## Tuning the maximum zone-centre phonon frequency without LO shift of BeS (zinc blende) by strain along [111] under uniaxial stress

The aim is to determine at which strain along [111] under uniaxial stress the maximum zone-centre phonon frequency without LO shift of BeS (zinc blende) reaches 595.36 cm⁻¹, within 2.00 cm⁻¹. This is addressed with calculations at the PBE level in GPAW. Calculations are available only at -3, -1.5, 0, +1.5 and +3 %.

Initially, a run is made at 0 %. It returns 559.21 cm⁻¹.

The value is too low, and one run alone does not indicate the direction of change. A second run at −3 % is therefore made, giving 594.65 cm⁻¹. This lies within the tolerance, and no further runs are required.